Target: a minimum direct gap of 1.808 eV for MgCd5S6 (Cm), within 0.004 eV. Parameter: biaxial strain in the (010) plane. Method: r2SCAN in the unnamed plane-wave code. Calculations are available only at the following settings: -3.6, -2.4, -1.2 and 0 %.

Run 1 at 0 % gives 1.890 eV. Run 1 was made at an extreme setting. Its result exceeds the target, which leaves the settings on one side as the only candidates. -1.2 % follows and yields 1.880 eV. The change was in the right direction but too small. A run further on, at -3.6 %, yields 1.808 eV. Result: -3.6 %, with 1.808 eV. The target of 1.808 eV is met after three runs.

A complete list of the runs, in order of execution, follows.

| strain (%) | minimum direct gap (eV) |
|---|---|
| 0 | 1.890 |
| -1.2 | 1.880 |
| -3.6 | 1.808 |